For Sr2SnO4 (I4/mmm), the question is which biaxial strain in the (001) plane gives an in-plane stress of 3.9 GPa within 0.5 GPa. It is answered with PBEsol calculations, run in VASP 6.6.1. Only the settings -2, -1, +1 and +2 % are available for runs.

The result of the first run, at +1 %, is 2.1 GPa. It is known that more stretching needs more tensile stress. As the value obtained so far is too low, the search moves to +2 %, and the result there is 4.0 GPa. This is within the tolerance of the target, so the search ends after two runs.